### Setting the density of CrMoB8 (C2/m) by strain along [010] under uniaxial stress

Task: find the strain along [010] under uniaxial stress at which the density of CrMoB8 (C2/m) reaches 4.89 g/cm³, within 0.01 g/cm³. Calculations use PET-OMat-S in UPET 0.3.1. Runs are possible at -1.6, -0.8, 0, +0.8 and +1.6 % only.

Run 1 at 0 % gives 4.85 g/cm³. The last result was too low. The next step follows because stretching a crystal usually lowers its density. It is −0.8 %, which gives 4.88 g/cm³. The target was 4.89 g/cm³. This result is within the tolerance, so the search stops.